We looked for a crystal among 10 crystals that contain cobalt whose volume per atom is 12.801 Å³, with a tolerance of 0.100 Å³. Each candidate was calculated in turn with PBEsol in SIESTA 5.4.2. The known mean atomic mass values of the candidates are these:

```
candidate	mean atomic mass (u)
CoPt (R-3m)	127
CoSi (P2_13)	44
Ti2CoNiPd2Si2 (Pm)	60
InCo4Ge3 (R3)	71
Co2NiPt (I4/mmm)	93
CoB (CsCl type)	35
CdCo2Si (P4/mmm)	65
CoPd5 (C2/m)	99
CoAg (R-3m)	83
AlCoCu2 (R-3m)	53
```

Earlier results for crystals that contain cobalt show that those with a higher mean atomic mass mostly have a larger volume per atom. We used this to guide which candidate to try.

We started with CoPd5, which gives 13.963 Å³. The result is too high. CoAg, with a mean atomic mass of 83 u, is a candidate with a lower mean atomic mass, and it gives 13.864 Å³. This is higher than we want, so we went to CdCo2Si, whose mean atomic mass of 65 u is lower. We get 12.295 Å³. From a straight line through the last two results, the target lies at a mean atomic mass of about 71 u. The nearest candidate left is InCo4Ge3, with 71 u, giving 12.948 Å³. So the search stops here. To reach the target of 12.801 Å³, the mean atomic mass would need to lie between 65 u and 71 u, judging from our results and the rule behind the search. None of the untried candidates has a mean atomic mass in that window. The nearest result came from InCo4Ge3, at 12.948 Å³.